Which pressure brings the shear modulus of MgGeO3 (R-3) to 106.1 GPa, within 0.9 GPa? Calculations with PET-OMAD-S in UPET can answer this. It should be said that the calculations are restricted to 0, 4, 8 and 12 GPa.

At 4 GPa, the calculation gives 100.3 GPa. The value is below the target. Since one point does not indicate the direction, I tried 8 GPa next, which gave 106.3 GPa. This lies within the tolerance, so the search ends here. An interpolation between the runs places 106.1 GPa itself near 7.87 GPa.